## Finding a crystal with a wanted minimum direct gap among crystals of space group Cmc2_1 that contain nitrogen

The task is to find which of 13 crystals of space group Cmc2_1 that contain nitrogen comes to a minimum direct gap of 2.7 eV, allowing 0.2 eV. The candidates are calculated with r2SCAN in the unnamed plane-wave code, one at a time.

The following table shows the mean nearest-neighbour distance of the candidates, which is known from earlier calculations.

\begin{tabular}{lr}
\hline
candidate & mean nearest-neighbour distance (Å) \\
\hline
Ge2N2O & 1.7836 \\
Al3BN4 & 1.7307 \\
Ga3PN2 & 2.0312 \\
VZn2N3 & 1.8643 \\
Mg2SbN3 & 2.0061 \\
HC2N3 & 1.3091 \\
Zn2PN3 & 1.7562 \\
Sc2GaN3 & 2.0020 \\
Sc3BN4 & 1.8631 \\
Si2N2O & 1.6631 \\
InB2N3 & 1.6659 \\
TaZn2N3 & 1.9578 \\
Mg2PN3 & 1.7799 \\
\hline
\end{tabular}

Earlier results for crystals of space group Cmc2_1 that contain nitrogen show that those with a larger mean nearest-neighbour distance mostly have a lower value of the minimum direct gap. This was used to guide the choice of candidates.

1. For the first candidate, HC2N3, the calculated minimum direct gap is 5.4 eV.
2. The result lies above the target, so Si2N2O is tried next, as its mean nearest-neighbour distance is larger (1.6631 Å). It gives 5.6 eV.
3. Against the rule of thumb, Si2N2O gives a value further from the target. So the mean nearest-neighbour distance is only a rough guide, and more candidates are tried. Since the result is above the target, a crystal with a larger mean nearest-neighbour distance is chosen next. This is Mg2SbN3, whose mean nearest-neighbour distance is 2.0061 Å, and it gives 2.0 eV.
4. A linear estimate points to a mean nearest-neighbour distance of about 1.9394 Å. Among the remaining crystals, TaZn2N3 is closest (1.9578 Å). For it, 2.7 eV is found.

The search is complete: TaZn2N3 gives 2.7 eV, after four runs in total.